## Finding the biaxial strain in the (100) plane at which ZnSiO3 (Imm2) has a desired density

To establish the biaxial strain in the (100) plane at which the density of ZnSiO3 (Imm2) equaled 5.32 g/cm³ to within 0.02 g/cm³, a series of MACE-MPA-0 calculations was run in MACE 0.3.16. Only the settings -2.4, -1.2, 0, +1.2 and +2.4 % were available for the calculations.

The first run, at 0 %, gave 5.13 g/cm³.
The value obtained so far was too low. Since stretching a crystal usually lowers its density, the search moved to -2.4 %, which gave 5.31 g/cm³.
This met the target of 5.32 g/cm³ within the tolerance, completing the search after two runs.